Search over share of Ga replaced by In for the lattice parameter c of AlGa3O6 (R3)

Sought: the share of Ga replaced by In that gives AlGa3O6 (R3) a lattice parameter c of 14.2232 Å ± 0.0400 Å. Method: PBE. Program: Quantum ESPRESSO 7.5. Calculations are available only at 0, 33.3, 66.7 and 100 %.

The first run, at 66.7 %, gives 13.7673 Å. This is too low. The direction of the dependence is not yet known, so a second run is made at 0 %. It gives 13.4756 Å. That step went the wrong way, so the setting is changed to the other side, 100 %. Result: 14.2448 Å. The deviation from the target 14.2232 Å is within the tolerance, so the search stops here.